Which of 10 crystals of space group P6_3/mmc has a maximum zone-centre phonon frequency without LO shift of 665.34 cm⁻¹, to within 20.00 cm⁻¹? We calculate the maximum zone-centre phonon frequency without LO shift for one candidate at a time, using PBE in the unnamed code.

Before we begin, it helps to look at the volume per atom of each candidate, known from earlier calculations.

```
candidate  volume per atom (Å³)
Mn3Ir                     11.68
InCuSe2                   27.58
Hf2SnC                    17.54
Zr2SnC                    18.16
GaInTe3                   33.23
AlN                        9.96
VWN2                       9.42
MgSn3                     26.18
Ti2SnC                    15.06
BaZrTe3                   34.94
```

A helpful pattern from earlier results on crystals of space group P6_3/mmc is that a larger volume per atom usually comes with a lower maximum zone-centre phonon frequency without LO shift. We follow it when choosing.

We start with InCuSe2, whose maximum zone-centre phonon frequency without LO shift comes out as 310.21 cm⁻¹.

That is too low, so we pick a crystal with a smaller volume per atom: AlN, whose volume per atom is 9.96 Å³. It gives 674.55 cm⁻¹.

This lies within the tolerance, so we have found our crystal after two runs.